The aim is to find the strain along [001] under uniaxial stress at which WSi2 (I4/mmm) has a volume per atom of 13.13 Å³, to within 0.01 Å³. Runs are made with PET-MAD-S 1.6 in UPET 0.3.1. The available settings are -3.6, -2.4, -1.2 and 0 %. Runs at other values are not possible.

Starting at 0 %, the value comes out as 13.33 Å³.

The value so far is too high. Since stretching a crystal usually gives it more volume, the next setting should lie on the side that corrects this, so the next run uses -1.2 %. It gives 13.23 Å³.

A linear estimate through the two latest runs points to about -2.4 %. Taking the nearest setting, -2.4 %, we obtain 13.14 Å³.

Since this lies within the tolerance, the setting is accepted and the search ends.